The question for Ga2AsP (Pmn2_1) is at which biaxial strain in the (001) plane its maximum zone-centre phonon frequency without LO shift reaches 339.58 cm⁻¹, within 0.60 cm⁻¹. We answer it with MACE-MPA-0 calculations in MACE. The calculations can only be run at the following settings: -1, 0, +1 and +2 %.

The first run, at +2 %, gives 336.05 cm⁻¹. Since the first run, made at the end of the range, gave a value that was too low, every setting that could raise it lies on the same side. We take 0 % next and find 343.08 cm⁻¹. Drawing a straight line through the last two results, we expect the target near +1.0 %. We run the closest available setting, +1 %, and obtain 339.63 cm⁻¹. This agrees with the target within the tolerance, which concludes the search.